Among 8 crystals that contain titanium, the workflow searches for one with an effective hole mass of 1.803 mₑ within 0.060 mₑ. The effective hole mass is obtained from PBEsol+U calculations in Quantum ESPRESSO, one candidate at a time. Before these calculations, the structures had been relaxed with a different method, PBEsol.

For each candidate, the band gap is already known from previous calculations and is listed below.

```
candidate   structure  band gap (eV)
TiC2O6           C222          2.847
SrHfTiPbO6       Pmm2          2.763
Sr2TiO4        I4/mmm          2.260
MgTiO3            R3m          2.231
Mg4TiSiO8       F-43m          4.872
TiSnO3           P4mm          1.226
HfTiPb2O6        Imm2          2.600
Mg2TiSnO6          R3          3.329
```

For crystals that contain titanium, earlier results indicate that the effective hole mass is mostly larger where the band gap is larger. The search uses this to decide which candidate to try. The first candidate is Mg4TiSiO8, with a calculated effective hole mass of 2.175 mₑ. The result is above the target. The search therefore moves to a crystal with a smaller band gap, Mg2TiSnO6 (3.329 eV), which gives 1.772 mₑ. This value matches 1.803 mₑ within the tolerance, so this crystal is the one that was looked for.